The question is which share of Sc replaced by Y brings the mean nearest-neighbour distance of ScInO3 (R3c) to 2.113 Å, within 0.005 Å. Calculations with SevenNet-0 in SevenNet 0.13.0 answer it. The set of possible settings is limited to 0, 25, 50, 75 and 100 %.

First setting: 25 %. Result: 2.123 Å. The value exceeds the target. One run cannot show which way to go. A second run at 50 % gives 2.148 Å. That step led away from the target. A run on the other side, at 0 %, gives 2.099 Å. The search ends without a match. The target of 2.113 Å lies between the results for 0 % and 25 %. Both results fall outside the tolerance. 25 % comes closest, with 2.123 Å. Linear interpolation puts the target at about 15 %.

For reference, each run from the steps above is listed here in sequence.

\begin{tabular}{lr}
\hline
share replaced (\%) & mean nearest-neighbour distance (Å) \\
\hline
25 & 2.123 \\
50 & 2.148 \\
0 & 2.099 \\
\hline
\end{tabular}